Screening crystals that contain sulfur by bulk modulus

Using PET-OMat-S+D3(BJ) in UPET, we calculate the bulk modulus of 12 crystals that contain sulfur one at a time until one comes to 147.1 GPa, within 1.0 GPa. The table below gives the volume per atom for each candidate, as obtained in earlier calculations.

```
candidate           volume per atom (Å³)
WMo3S8 (Pmm2)                      17.53
Sb4SeS3I4 (Pm)                     29.36
Hg4TeS3 (P-43m)                    28.15
Zr2Sn3Se5S5 (P3m1)                 23.85
ZrHf2S6 (C2/m)                     21.60
Cd5TeSeS3 (Imm2)                   27.62
HfSO (P2_13)                       15.02
Ga4SeS3 (P-3m1)                    22.24
Cd3HgSe3S (R3m)                    27.98
GeSn3S8 (I-42m)                    24.41
ZnBeCdHgS4 (Cm)                    20.71
Ca3Se2S (P-6m2)                    24.55
```

Earlier results for crystals that contain sulfur show that those with a larger volume per atom mostly have a lower bulk modulus, and we use this to guide the choice. Starting with Cd5TeSeS3, we get 52.5 GPa. The result is below the target, so we pick a crystal with a smaller volume per atom. HfSO, at 15.02 Å³, gives 146.6 GPa. The value agrees with the target within the tolerance, and the search is complete after two runs.